The question was which of 12 crystals of space group Pbam has a band gap of 1.25 eV, to within 0.10 eV. I calculated the band gap for one candidate at a time with PBEsol in Quantum ESPRESSO 7.5. The table below gives the formation energy for each candidate, taken from earlier calculations.

| candidate | formation energy (eV/atom) |
|---|---|
| Nb2Pd3Se8 | -0.6376 |
| Nb2O5 | -2.6366 |
| V2O5 | -2.3086 |
| Nb2Pd3S8 | -0.7744 |
| Na2CdCl4 | -1.5468 |
| Zn2SiO4 | -1.9672 |
| Cs2HgSe2 | -0.8775 |
| Cs2HgTe2 | -0.7472 |
| PbZrO3 | -2.5625 |
| Al2Ga2Bi2S9 | -0.6432 |
| Ca2SnO4 | -2.5711 |
| V2Se5 | -0.3217 |

Earlier results for crystals of space group Pbam show that those with a higher formation energy mostly have a smaller band gap, and I used that to guide the choice. For Ca2SnO4, the first candidate, the band gap came out as 2.85 eV. Since the result is above the target, I picked Na2CdCl4, whose formation energy is higher, at -1.5468 eV/atom. It came out at 3.62 eV. Na2CdCl4 went the wrong way, contrary to the rule of thumb, which shows that the formation energy is not the whole story. Being above the target, this pointed towards a higher formation energy, so I took V2Se5 next, with a formation energy of -0.3217 eV/atom, and got 0.00 eV. A straight line through the last two results puts the target at a formation energy of about -0.7447 eV/atom. Of those left, Cs2HgTe2 comes nearest with -0.7472 eV/atom, and it gave 1.73 eV. A linear estimate from the last two points suggests a formation energy of roughly -0.6291 eV/atom. The closest remaining candidate is Nb2Pd3Se8 at -0.6376 eV/atom, which gave 0.44 eV. Being below the target, this pointed towards a lower formation energy, so I took Al2Ga2Bi2S9 next, with a formation energy of -0.6432 eV/atom, and got 1.16 eV. This crystal fits the target, so no further candidates needed checking.